## Selecting a crystal with a set band gap from crystals that contain germanium

Goal: a band gap of 0.7 eV, within 0.1 eV, among 8 crystals that contain germanium. One candidate per run, calculated with r2SCAN in GPAW 26.7.0. Before these calculations, each structure was relaxed with PBEsol.

Each candidate is listed with its known mean atomic mass:

\begin{tabular}{lr}
\hline
candidate & mean atomic mass (u) \\
\hline
SiGeO4 (F-43m) & 27.5 \\
CsRbGe2Cl6 (P4/mmm) & 57.6 \\
Co3Ge2 (P-6m2) & 64.4 \\
SiGe3 (P-4m2) & 61.5 \\
Si7GeSnC7 (P3m1) & 29.5 \\
Au2GePbSe4 (I-4) & 123.7 \\
WSiGe (I4mm) & 94.9 \\
ZrGeO4 (P-4m2) & 38.0 \\
\hline
\end{tabular}

Within crystals that contain germanium, candidates with a higher mean atomic mass have mostly shown a smaller band gap in earlier results, which directs the selection.

The first candidate is SiGeO4, with a band gap of 5.0 eV. Next, with a higher mean atomic mass: WSiGe (94.9 u), giving 0.0 eV. Next, with a lower mean atomic mass: Co3Ge2 (64.4 u), giving 0.0 eV. The result lies below the target, so the search moves to a lower mean atomic mass. CsRbGe2Cl6, at 57.6 u, gives 0.7 eV. This crystal is the match, found after four runs.